**Matching a set density within a group of crystals of two elements**

The search looks among 14 crystals of two elements for one with a density of 7.64 g/cm³, within 0.30 g/cm³. Each candidate is calculated in turn with optB88-vdW in CP2K.

The mean atomic mass of each candidate is already known. It is listed below.

| candidate | structure | mean atomic mass (u) |
|---|---|---|
| RuSi | CsCl type | 64.58 |
| NaH | rock salt | 12.00 |
| WSe2 | R3m | 113.93 |
| K3Sb | P6_3/mmc | 59.76 |
| HgCl | I4/mmm | 118.02 |
| BSb | P6_3/mmc | 66.28 |
| InSe | C2/m | 96.90 |
| HfB2 | P6/mmm | 66.70 |
| RuSe2 | Pa-3 | 86.34 |
| PdTe | NiAs type | 117.01 |
| MgSc | CsCl type | 34.63 |
| NbP | WC type | 61.94 |
| SiSn3 | R3m | 96.05 |
| AuCl | P4_2/ncm | 116.21 |

Earlier results for crystals of two elements show that those with a higher mean atomic mass mostly have a higher density. This trend guided the choice of candidates.

First, NbP is tried. It gives a density of 6.31 g/cm³. This lies below the target. A higher mean atomic mass is needed. RuSe2 has 86.34 u and gives 7.75 g/cm³. This is the crystal that was looked for. No further crystals were checked.